Which strain along [100] under uniaxial stress gives As2Te3 (C2/m) a density of 6.481 g/cm³, within 0.005 g/cm³? Calculations with PBE+D3(BJ) in the unnamed plane-wave code will tell us. Here the choice is fixed in advance: a run is possible at -0.8, 0, +0.8 and +1.6 % and at no other setting.

The first run, at 0 %, gives 6.444 g/cm³.

We are too low at this point. The physics helps here: stretching a crystal usually lowers its density. So we move to -0.8 %, and that gives 6.479 g/cm³.

So we are within the tolerance of the target and can stop here.